### Finding a crystal with a given elastic constant C12 among crystals that contain silver

The aim was to find, among 9 crystals that contain silver, a crystal with an elastic constant C12 of 37.7 GPa within 1.0 GPa. Calculations used PET-MAD-S 1.6 in UPET, one candidate after another. The candidates and their formation energy, taken from earlier calculations, are given below.

```
candidate     structure  formation energy (eV/atom)
NaAgAs         P6_3/mmc                     -0.2073
Li5AgCl6          P-3m1                     -1.8394
AlGaAg2Te4         P3m1                     -0.2879
In2AgBiSe2        I-4m2                     -0.3246
AgSn3        Cu3Au type                      0.2236
CdAg          CsCl type                     -0.0677
Ba2Ag2CS          P-6m2                     -0.1875
Cs2TiAg2Se4    P4_2/mcm                     -1.1224
Lu3ScAg4          Im-3m                     -0.3060
```

We guided the choice by a trend seen in earlier results for crystals that contain silver. Those with a higher formation energy mostly show a higher elastic constant C12.

For AgSn3, the first candidate, the elastic constant C12 is 50.5 GPa. The result exceeds the target. NaAgAs, with its lower formation energy of -0.2073 eV/atom, gives 39.3 GPa. A straight line through the last two results puts the target at a formation energy of about -0.2689 eV/atom. Of the remaining candidates, AlGaAg2Te4 comes nearest (-0.2879 eV/atom). It gives 37.7 GPa. The result lies within the tolerance. This crystal is the one sought for a target of 37.7 GPa, found after three runs.